Among 14 crystals of space group I4/mmm, one with an elastic constant C33 of 70.66 GPa, within 10.00 GPa, is to be found. Candidates are calculated one by one with PET-OMAD-S in UPET. The table below lists the volume per atom for each candidate, taken from earlier calculations.

| candidate | volume per atom (Å³) |
|---|---|
| KCu2BN2 | 11.570 |
| Lu3InN4 | 12.713 |
| YSc2N3 | 12.282 |
| CaC2 | 15.416 |
| Na2HgO2 | 15.442 |
| CaAl2 | 21.788 |
| K2HgO2 | 20.966 |
| VMo4Si10 | 13.127 |
| Rb2HgO2 | 23.944 |
| HfAl3 | 16.945 |
| Pb4CCl4 | 24.357 |
| Cs2HgO2 | 27.422 |
| Zn3Te2Se | 21.403 |
| ZnPb3Se2S2 | 24.947 |

Earlier calculations on crystals of space group I4/mmm show that the elastic constant C33 mostly decreases as the volume per atom increases. This rule, which we apply only to crystals of space group I4/mmm, guides the choice.

The first candidate is Na2HgO2, and its elastic constant C33 comes out as 170.76 GPa. The result is above the target. The next candidate should have a larger volume per atom, so we take K2HgO2 (20.966 Å³) and obtain 97.21 GPa. Drawing a straight line through the last two points, we expect the target near a volume per atom of 22.960 Å³. The closest remaining candidate is Rb2HgO2, at 23.944 Å³, which yields 75.29 GPa. Since this crystal meets the target, the search is finished after three runs.